The aim is to find the pressure at which CaCuO2 (P4/mmm) has a basal-plane product of resistivity and mean free path of 11.936 ×10⁻¹⁶ Ω m², to within 0.060 ×10⁻¹⁶ Ω m². Calculations were carried out with PBEsol in the unnamed plane-wave code. Results can be obtained at 0, 5, 10 and 20 GPa, but not at intermediate or further settings.

At 0 GPa, the initial calculation yields 12.271 ×10⁻¹⁶ Ω m². With the first run at the outermost setting and its value too high, only settings on the opposite side are left to consider. The next run, at 5 GPa, gives 11.921 ×10⁻¹⁶ Ω m². This result is close enough to the target, within the stated tolerance, and the search ends at this point. If the results are interpolated, the exact value of 11.936 ×10⁻¹⁶ Ω m² is expected at about 4.79 GPa.